To pin down the pressure at which CaF2 (fluorite) had an elastic constant C44 of 37.25 GPa, within 0.60 GPa, a series of PBEsol runs was made in Quantum ESPRESSO. Only a fixed set of settings was available for the simulations: 0, 4, 8 and 16 GPa.

The search began at 0 GPa, which gave 33.32 GPa. The first run had used the setting at one end of the range, and its value came out too low. That left only settings on one side, so the next run used 8 GPa, which gave 40.51 GPa. A linear estimate from the last two runs put the target near 4.4 GPa, so the run was made at 4 GPa, the closest setting available. It gave 37.40 GPa. The value was within the tolerance of the target, which ended the search after three runs.